Search for BeTe (zinc blende): at what pressure is the maximum zone-centre phonon frequency without LO shift equal to 488.22 cm⁻¹, within 4.00 cm⁻¹? Each run is a PBEsol calculation in Quantum ESPRESSO 7.5. Runs are available only at 0, 2, 4 and 6 GPa.

The search starts at 0 GPa. The result is 477.02 cm⁻¹. The first run sat at an extreme setting and came out too low. That leaves settings on one side only. 4 GPa is next. It gives 515.60 cm⁻¹.

A straight line through the last two runs reaches the target at about 1.2 GPa. The nearest setting available is 2 GPa. It gives 497.20 cm⁻¹. Settings 0 GPa and 2 GPa bracket the target of 488.22 cm⁻¹. Both miss the tolerance. 2 GPa comes closest, with 497.20 cm⁻¹. The target would be reached at about 1.1 GPa on a straight line between them.